Our goal is a band gap of 2.34 eV, within 0.10 eV, among 9 crystals that contain gallium. We compute the band gap of one candidate after another with HSE06 in the unnamed plane-wave code. The structures come from an earlier relaxation with PBE.

Below we list the mean atomic mass of the candidates, known beforehand.

```
candidate,mean atomic mass (u)
Li2GaSb (Heusler),51.34
GaAlN2 (R-3m),31.18
GaInAsP (Cm),72.61
GaCuSe2 (I-42d),72.80
Ga3AlN4 (C2/m),36.52
GaInBiP (R3m),106.12
ScAlGa2O6 (R3),30.74
Ga3Sb2N (Imm2),77.78
Ga2InAs2N (P3m1),69.69
```

For crystals that contain gallium, earlier results link a higher mean atomic mass to a smaller band gap in most cases. We let this steer the search. For GaCuSe2, our first candidate, the band gap is 1.15 eV. The result falls short, so we pick Li2GaSb, whose mean atomic mass is lower at 51.34 u. We obtain 0.18 eV. Li2GaSb goes the wrong way. The rule of thumb fails here, and other factors besides the mean atomic mass matter. We need a higher value, so we choose ScAlGa2O6, with a lower mean atomic mass of 30.74 u. Its result is 5.46 eV. A linear estimate from the last two results points to a mean atomic mass of about 42.91 u. We take Ga3AlN4, at 36.52 u the closest remaining candidate, and obtain 2.28 eV. This crystal meets the requirement, and we end the search.